For Mg2Ge (antifluorite), the question is at which pressure the Grüneisen parameter reaches 1.299, within 0.005. Calculations with PBEsol in Quantum ESPRESSO 7.5 answer it one run at a time. Only the following settings can be computed: 0, 1.5, 3 and 4.5 GPa.

At 0 GPa, the starting point, the result is 1.369. The first run already used a setting at one end of the available range, and its result came out too high. That leaves only settings on one side to try, so the next run uses 3 GPa. It gives 1.296. This result is within the tolerance, which brings the search to an end.